### CaCeZr2O7 (Imma): the biaxial strain in the (100) plane needed for a wanted band gap

Using PBE in VASP, I look for the biaxial strain in the (100) plane at which CaCeZr2O7 (Imma) reaches a band gap of 1.214 eV, within 0.010 eV. Available settings: -1.5, 0, +1.5 and +3 %. Calculations at other settings are not possible.

At 0 %, the result is 1.125 eV. The value falls short of the target. With only one run I cannot tell which way to go, so I try -1.5 %, which gives 1.214 eV. This meets the target within the tolerance, which ends the search after two runs.